# Screening crystals that contain arsenic by elastic constant C13

The target is an elastic constant C13 of 11.0 GPa, within 2.0 GPa, and the candidates are 12 crystals that contain arsenic. Calculations with PBEsol in VASP are run for one of them at a time.

The table below gives the mean nearest-neighbour distance of the candidates, as found in earlier calculations.

| candidate | structure | mean nearest-neighbour distance (Å) |
|---|---|---|
| MoAs | I4_1md | 2.537 |
| Ga4B2Sb3As3 | P3m1 | 2.382 |
| KSr2AsI2 | P-6m2 | 3.281 |
| Ga2CuAsS2 | I-4m2 | 2.321 |
| Mg4AsBr3Cl2 | P-62m | 2.562 |
| Ga3SbAs2 | P3m1 | 2.479 |
| BAsO4 | I-4 | 1.513 |
| K2Be2SbAs | P-6m2 | 2.708 |
| Al2AsP | I-42d | 2.395 |
| Al4SbAs3 | I-42m | 2.487 |
| Al2Ga2B3As7 | I-4m2 | 2.249 |
| B2SbAs | P-4m2 | 2.141 |

Among crystals that contain arsenic, a larger mean nearest-neighbour distance has mostly gone with a lower elastic constant C13 in earlier results. We use this to decide which candidate to try.

The first candidate is Ga4B2Sb3As3, and its elastic constant C13 comes out as 39.7 GPa.

That is too high, so we turn to a crystal with a larger mean nearest-neighbour distance: K2Be2SbAs, whose mean nearest-neighbour distance is 2.708 Å. It gives 8.3 GPa.

A straight line through the last two results puts the target at a mean nearest-neighbour distance of about 2.680 Å. Of the remaining candidates, Mg4AsBr3Cl2 comes nearest (2.562 Å), and it gives 12.2 GPa.

With this crystal the target of 11.0 GPa is met, and the search ends after three runs.